The question here concerns AlB3N4 (P-4m2): for what biaxial strain in the (100) plane is its density equal to 3.52 g/cm³, within 0.01 g/cm³? I address it with PBEsol, as implemented in Quantum ESPRESSO 7.5. Calculations are available only at the following settings: -2.25, -1.5, -0.75 and 0 %.

At 0 %, the starting point, the result is 3.47 g/cm³.

The search has so far produced a value that is too low. As stretching a crystal usually lowers its density, the setting to try next is -0.75 %. Its result is 3.51 g/cm³. This lies within the tolerance of the target, so I end the search here, after two runs.